Biaxial strain in the (001) plane as a handle on the strain normal to the plane of KLaRu2O6 (I-42m)

For KLaRu2O6 (I-42m), the task is to tune the biaxial strain in the (001) plane until the strain normal to the plane is -1.6 % to within 0.2 %. The calculations were done with MACE-MPA-0 in MACE. The calculations can only be done at -1.5, -0.75, +0.75 and +1.5 %. Any answer has to come from that set.

I started at -0.75 % and got 0.9 %. The value so far is too high. Since a crystal that is stretched in a plane usually gets thinner across it, the next setting to try is +1.5 %, which gave -1.6 %. Good enough, as it's inside the tolerance, and the search ends there.